## Screening crystals of space group C2 for a given Young's modulus

The task is to find, among 12 crystals of space group C2, a crystal with a Young's modulus of 186 GPa, within 4 GPa. We calculate the Young's modulus for one candidate after another, with EAM in LAMMPS. From earlier calculations, the mean nearest-neighbour distance of each candidate is already known. The values are listed below.

```
candidate   mean nearest-neighbour distance (Å)
Pd5Pt3Mo4                                2.7718
Co4Ag                                    2.5072
Ag3Au2Pt                                 2.8175
CoNi3Pd2                                 2.5847
CoCu                                     2.5110
AgAu2Pt3                                 2.7874
W3Mo5                                    2.7322
Pd3Pt5Mo4                                2.7587
CoNiCu                                   2.5034
FeNi2Pd2Pt                               2.6108
Co3NiCu4                                 2.5044
Pd7PtMo4                                 2.7699
```

Earlier results for crystals of space group C2 show that those with a larger mean nearest-neighbour distance mostly have a lower Young's modulus. We use this to guide the choice of candidates. Our starting candidate is Pd5Pt3Mo4. Its Young's modulus turns out to be 85 GPa. We are below the target, and a crystal with a smaller mean nearest-neighbour distance comes next: FeNi2Pd2Pt, at 2.6108 Å. Its result is 150 GPa. From a linear estimate based on the last two runs, the target should lie at a mean nearest-neighbour distance near 2.5216 Å. The closest candidate left is CoCu, with 2.5110 Å. Its result is 161 GPa. This is too low, so we turn to a crystal with a smaller mean nearest-neighbour distance: CoNiCu, whose mean nearest-neighbour distance is 2.5034 Å. It gives 186 GPa. This crystal is the one we were looking for, so the search ends here.